Finding the biaxial strain in the (0001) plane that gives SrCN2 (R-3m) a chosen volume per atom

Using PET-OMAD-S in UPET 0.3.1, we look for the biaxial strain in the (0001) plane at which SrCN2 (R-3m) has a volume per atom of 17.177 Å³, give or take 0.040 Å³. The available settings are -1.6, -0.8, 0, +0.8 and +1.6 %. Calculations at any other setting cannot be requested.

Our first setting is 0 %. The result is 16.838 Å³.
So far the result is too low, and stretching a crystal usually gives it more volume. The search therefore moves to +1.6 %, on the side that corrects this, and obtains 17.200 Å³.
That is close enough to 17.177 Å³ to fall within the tolerance, and the search stops after two runs.